Searching crystals of 5 elements for a given band gap

Problem: find a crystal among 9 crystals of 5 elements with a band gap of 2.97 eV, within 0.10 eV. Method: calculate the band gap with TASK in GPAW 26.7.0, candidate by candidate. All crystal structures had first been relaxed with PBEsol, and the calculations start from these.

We already know the mean atomic mass of each candidate. The values are these:

\begin{tabular}{lrr}
\hline
candidate & structure & mean atomic mass (u) \\
\hline
ZrSiGeSnO8 & Pm & 36.55 \\
ZrHfSiGeO8 & Pm & 41.54 \\
ZnBeGaCuS4 & I-4 & 41.99 \\
CaRuPbBiO6 & F-43m & 65.33 \\
MgCdGeSnO6 & R3 & 42.40 \\
NaLaZn2Cd2P4 & Pm & 64.14 \\
ZrHfSiGeO8 & I-4 & 41.54 \\
Cd2Ge2BiAs2P & C2 & 94.98 \\
Mg8Cd2TeSeS8 & Pm & 44.12 \\
\hline
\end{tabular}

The choice is guided by earlier results for crystals of 5 elements, in which a higher mean atomic mass mostly comes with a smaller band gap.

1. Our first choice is ZrHfSiGeO8 (Pm), and its band gap is 3.83 eV.
2. The result is above the target. We therefore turn to a crystal with a higher mean atomic mass, namely Mg8Cd2TeSeS8 (44.12 u), and obtain 2.97 eV.

This crystal meets the target of 2.97 eV within the tolerance, so it is the one we wanted.